# Biaxial strain in the (001) plane required for a specified electronic permittivity in Ge2CO2 (I-4m2)

For Ge2CO2 (I-4m2), the biaxial strain in the (001) plane is varied until the electronic permittivity equals 4.83 within 0.01. Each run is a PBE+D3(BJ) calculation in VASP. The set of permitted settings is -2.4, -1.6, -0.8 and 0 %. Runs outside this set are not possible.

Run 1 at 0 %: 5.03.
The extreme setting used first gave a value above the target, so the search continues on one side only, with -0.8 %. The result is 4.92.
The last two runs, joined by a straight line, give an estimate of about -1.45 %. The next run is at -1.6 %, the nearest setting available, and gives 4.83.
This satisfies the tolerance, so no further runs are needed. Total: three runs.